## Determination of the pressure at which Y2Sc2AlN5 (R3m) attains a specified mean nearest-neighbour distance

This entry documents a search for the pressure at which Y2Sc2AlN5 (R3m) attains a mean nearest-neighbour distance of 2.2096 Å (tolerance 0.0030 Å), using PET-OMat-S+D3(BJ) in UPET 0.3.1. The search is restricted to the computed settings, namely 0, 5, 10, 15 and 20 GPa.

At 15 GPa, the initial calculation yields 2.2005 Å. As pressure usually brings the atoms closer together, and the value obtained so far was too low, the search continued with 5 GPa. The result was 2.2336 Å. From the last two points, a linear estimate puts the target at roughly 12.3 GPa. The nearest setting is 10 GPa, where the result is 2.2163 Å. No setting meets the tolerance. The target of 2.2096 Å lies between the results for the neighbouring settings 10 GPa and 15 GPa, but neither is close enough. The closer of the two is 10 GPa, with 2.2163 Å. A straight line between the two results reaches the target at about 12.1 GPa.